**Search over strain along [0001] under uniaxial stress for the uniaxial stress of ZrCdSeC (P3m1)**

The question was at which strain along [0001] under uniaxial stress the uniaxial stress of ZrCdSeC (P3m1) reached 0.92 GPa, within 0.09 GPa. It was answered with SevenNet-l3i5 calculations in SevenNet 0.13.0. Runs were available for -2, -1, +1 and +2 %, and only for these.

Starting at +1 %, the calculation returned 0.50 GPa. The result up to this point was too low, and more stretching needs more tensile stress. The search accordingly moved to +2 %, where the value was 0.96 GPa. This lay close enough to 0.92 GPa, and the search was ended after two runs.